Finding the biaxial strain in the (001) plane that gives GeS2 (Ibam) a chosen strain normal to the plane

Which biaxial strain in the (001) plane gives GeS2 (Ibam) a strain normal to the plane of 0.142 %, within 0.010 %? To find out, we calculate the strain normal to the plane with rVV10 in the unnamed plane-wave code at several settings. Only the settings -2.4, -1.2, +1.2 and +2.4 % are open to calculation, and no values in between can be tried.

The search opens with a run at −1.2 %, which gives 0.062 %. So far the value is too low. Physics gives a clear hint here: a crystal that is stretched in a plane usually gets thinner across it. Following that hint, we move to −2.4 % and obtain 0.135 %. This meets the tolerance, and no further runs are needed.